Using PBEsol in Quantum ESPRESSO, we searched for the biaxial strain in the (001) plane at which GaBP2 (P-4m2) has an elastic constant C13 of 65.9 GPa, within 0.5 GPa. Only 0, +1, +2 and +3 % are available as settings for the runs.

The run at +1 % gives 69.6 GPa. This is too high. To find the direction, we made a second run at +3 %, which gives 64.3 GPa.

A straight line through the last two runs reaches the target at about +2.4 %. The nearest available setting is +2 %, which gives 66.9 GPa. No setting met the tolerance. The target of 65.9 GPa lies between the results for +2 % and +3 %, which are neighbouring settings, but neither result is close enough. The closest is +2 %, with 66.9 GPa. A straight line between the two results reaches the target at about +2.4 %.